Selecting among crystals that contain boron by mean nearest-neighbour distance

The question is which of 10 crystals that contain boron has a mean nearest-neighbour distance of 1.966 Å, within 0.020 Å. The mean nearest-neighbour distance is calculated with PET-OMAD-S in UPET, for one candidate at a time. The table below lists the mean atomic mass of each candidate. These values are already known.

| candidate | structure | mean atomic mass (u) |
|---|---|---|
| B3BiO6 | C2 | 33.7 |
| B2AsN | Pmn2_1 | 27.6 |
| Al3BAs4 | P-43m | 48.9 |
| Cr2B | I4/mcm | 38.3 |
| NaAgB2Se4 | I422 | 58.5 |
| B4As3N | P-43m | 35.3 |
| HfAlB4 | Pmmm | 41.5 |
| ScVB2 | Pmn2_1 | 29.4 |
| AuBS2 | I-42d | 68.0 |
| AlInBN3 | P3m1 | 32.4 |

The choice is guided by earlier results. For crystals that contain boron, those with a higher mean atomic mass mostly show a larger mean nearest-neighbour distance.

1. The search begins with B4As3N, which gives 1.831 Å.
2. This falls short of the target. The next crystal, HfAlB4, has a higher mean atomic mass of 41.5 u. Its result is 1.976 Å.

This crystal fits. Two runs were made in all.